**Selecting from crystals that contain germanium by maximum zone-centre phonon frequency without LO shift**

We seek, among 17 crystals that contain germanium, one with a maximum zone-centre phonon frequency without LO shift of 157.1 cm⁻¹ (tolerance 30.0 cm⁻¹). Candidates are calculated one by one with PBE in VASP. The following table lists the mean nearest-neighbour distance for each candidate, taken from earlier calculations.

| candidate | structure | mean nearest-neighbour distance (Å) |
|---|---|---|
| SiGe9 | R3m | 2.469 |
| Mg4SiGeO8 | C2/m | 1.885 |
| SiGe3O8 | C2 | 1.709 |
| ZrHfGe2O8 | I-4 | 1.853 |
| Ge2SeS | Pmm2 | 2.582 |
| WGeO5 | I4mm | 1.823 |
| NiPtSiGe | P4mm | 2.462 |
| GeC | zinc blende | 1.994 |
| GePb | P-3m1 | 2.674 |
| Al2Ge | CdI2 type | 2.841 |
| Sc2TiGeO7 | Cm | 1.851 |
| SrGaGeH | P3m1 | 2.139 |
| LaTiAlGeO6 | F-43m | 2.062 |
| NiSiGe | half-Heusler | 2.429 |
| ScInGe | half-Heusler | 2.908 |
| Si3Ge | R3m | 2.380 |
| LiGeBO4 | I-4 | 1.603 |

Earlier results suggest that, for crystals that contain germanium, a larger mean nearest-neighbour distance usually comes with a lower maximum zone-centre phonon frequency without LO shift, so we choose accordingly.

1. First, LiGeBO4: 889.8 cm⁻¹.
2. The result is too high, so a crystal with a larger mean nearest-neighbour distance comes next: SiGe9, with a mean nearest-neighbour distance of 2.469 Å. It gives 375.4 cm⁻¹.
3. Linearly, the target corresponds to a mean nearest-neighbour distance of about 2.837 Å. Among the remaining crystals, Al2Ge, with 2.841 Å, is nearest. It gives 279.5 cm⁻¹.
4. Since the value exceeds the target, we choose a larger mean nearest-neighbour distance: ScInGe (2.908 Å), which gives 176.5 cm⁻¹.

The result agrees with the target of 157.1 cm⁻¹ within the tolerance, so this is the crystal sought.